Calculations with vdW-DF-cx in VASP 6.6.1 are used to find a suitable pressure for TiAl (P4/mmm). The target is a Drude plasma energy of 5.35 eV. The tolerance is 0.02 eV. Calculations are restricted to the settings 0, 5, 10, 15 and 20 GPa.

The first run is at 0 GPa. It gives 4.90 eV.

With 10 GPa, the second run gives 5.18 eV. It is chosen because the first run, made at the end of the range, gave a value that is too low. Only one side of the range was left to search.

A straight line through the last two runs reaches the target at about 16.1 GPa. The nearest available setting is 15 GPa. The run at 15 GPa gives 5.30 eV.

The direction was right, but the step was too small. A run at 20 GPa, further along, follows. The result is 5.42 eV.

No available setting meets the tolerance. The neighbouring settings 15 GPa and 20 GPa give results on either side of 5.35 eV. Of the two, 15 GPa comes closest, with 5.30 eV. Linear interpolation places the target near 17.1 GPa.